# Picking out a crystal with the right minimum direct gap from crystals that contain aluminium

Which of these 11 crystals that contain aluminium has a minimum direct gap of 3.903 eV, to within 0.200 eV? To find out, we calculate the minimum direct gap for one candidate at a time, using r2SCAN+D3(BJ) in GPAW 26.7.0. These calculations did not relax the structures themselves. The structures had already been relaxed with PBEsol.

The table below lists the mean atomic mass of each candidate, which is already known:

| candidate | structure | mean atomic mass (u) |
|---|---|---|
| AlGa5P6 | P3m1 | 46.79 |
| Al2GaAsP2 | Imm2 | 43.43 |
| AlGaInN3 | P3m1 | 42.26 |
| AlAgO2 | R-3m | 41.71 |
| Al4N3F3 | C2 | 20.69 |
| AlGa3Sb2P2 | Pmm2 | 67.70 |
| RbAlH4 | I-4m2 | 19.41 |
| LaAl2BiO6 | R32 | 49.78 |
| AlPO4 | I-4 | 20.33 |
| InAlN2 | Pmc2_1 | 42.45 |
| Al3SbAsP | Cm | 51.43 |

Let us use what is already known about crystals that contain aluminium. For these crystals, earlier results show that a higher mean atomic mass mostly comes with a smaller minimum direct gap, and this helps us decide which candidate to try.

Our first choice is Al2GaAsP2, and the calculation gives 1.991 eV. Too low. So the next pick has a lower mean atomic mass. Al4N3F3, with 20.69 u, gives 3.953 eV. We can stop here: this crystal meets the target of 3.903 eV.